**Matching a required density within crystals that contain iron**

Among 11 crystals that contain iron, one with a density of 8.79 g/cm³ (tolerance 0.40 g/cm³) is sought. The density is calculated candidate by candidate using MACE-MPA-0 in MACE. For each candidate, the mean atomic mass is known in advance:

```
candidate            mean atomic mass (u)
Fe3HgC (Pm-3m)                      76.03
Mn3Fe5 (Cmm2)                       55.50
Mn2FeC6N6 (P-31m)                   21.46
FeCo3 (Fm-3m)                       58.16
FeCoPt2 (I-4m2)                    126.23
Ga2Fe3Co3Ir2 (P4mm)                 86.82
Fe3Co2 (C2/m)                       57.08
FeCuPt2 (P4/mmm)                   127.39
FeSiPb (Ima2)                       97.04
V3FeSi4 (R3)                        40.13
Fe2CoNi4Pd (P4/mmm)                 63.98
```

Earlier results for crystals that contain iron show that those with a higher mean atomic mass mostly have a higher density, which guides the choice of candidate.

Mn2FeC6N6 is tried first and gives 2.62 g/cm³. Since this lies below the target, the next candidate is Fe3HgC, with a higher mean atomic mass of 76.03 u. It gives 10.71 g/cm³. Drawing a straight line through the two latest results gives a mean atomic mass of about 63.08 u. Fe2CoNi4Pd, with 63.98 u, is the nearest of those remaining and gives 8.96 g/cm³. This is the crystal being sought, so the search ends here.